At which pressure does the Fermi velocity of TaNbCN (P3m1) reach 4.470 ×10⁵ m/s, within 0.006 ×10⁵ m/s? Calculations with PW91 in VASP 6.6.1 answer this. The available settings are limited to 0, 2.5, 5 and 7.5 GPa.

The first run, at 0 GPa, gives 4.430 ×10⁵ m/s.

An end-of-range setting was used first. Its value was too low, and only one direction was left open. The next run, at 5 GPa, gave 4.507 ×10⁵ m/s.

By a straight line through the two latest values, the target lies at about 2.6 GPa. At 2.5 GPa, the nearest setting, the result is 4.469 ×10⁵ m/s.

This lies within the tolerance of the target, so the search ends.